For LaAl2Ni (Cmmm), the task is to tune the biaxial strain in the (001) plane until the volume per atom is 20.61 Å³, within 0.02 Å³. Each setting is calculated with SevenNet-l3i5 in SevenNet 0.13.0. Only the settings -0.75, 0, +0.75 and +1.5 % are available for runs.

The first run, at 0 %, gives 20.33 Å³. Our current value was too low. Physics helps here: stretching a crystal usually gives it more volume. That fixes the side of the next setting, +1.5 %, and the run there gave 20.60 Å³. The run at +1.5 %, giving 20.60 Å³, meets the target of 20.61 Å³. It took two runs.